### Identification of a crystal with a target density among crystals that contain niobium

Among 12 crystals that contain niobium, one is to be found whose density equals 6.6 g/cm³ within a tolerance of 0.2 g/cm³. The candidates are calculated one after another, with r2SCAN in the unnamed code.

Below, each candidate is listed together with its known mean atomic mass.

| candidate | structure | mean atomic mass (u) |
|---|---|---|
| Nb2SiC | Pmc2_1 | 56.5 |
| TiNbGe | P-62m | 71.1 |
| HfNb2CN2 | P-3m1 | 67.4 |
| HfNbW2O8 | P2/m | 63.9 |
| Ba5Ta2Nb2O15 | P-3m1 | 61.4 |
| Sr2NbPbO6 | I4/m | 57.1 |
| LiNb2O5 | Pmmn | 34.1 |
| HfNb3N4 | I4/mmm | 64.2 |
| TiTaNb2N4 | P4mm | 58.8 |
| Nb2SbC | P6_3/mmc | 79.9 |
| TiNbGe4 | F222 | 71.9 |
| TaNbAl6 | P4/mmm | 54.5 |

The selection is guided by earlier results for crystals that contain niobium, in which a higher mean atomic mass mostly accompanies a higher density.

The first candidate chosen is Nb2SbC. Its density is calculated as 8.3 g/cm³.

A value above the target calls for a crystal with a lower mean atomic mass. The choice falls on HfNb2CN2 (67.4 u), which yields 9.9 g/cm³.

The outcome for HfNb2CN2 moves away from the target, so the mean atomic mass is seen to be an imperfect guide. The search is continued with the remaining candidates. As the result is too high, TaNbAl6 is taken next, its mean atomic mass of 54.5 u being lower. The calculation gives 5.8 g/cm³.

From a linear estimate based on the last two results, the target should be met at a mean atomic mass near 57.0 u. The closest candidate left is Sr2NbPbO6, with 57.1 u, for which 6.5 g/cm³ is obtained.

This result is within the tolerance of the target, so the search among the crystals is complete.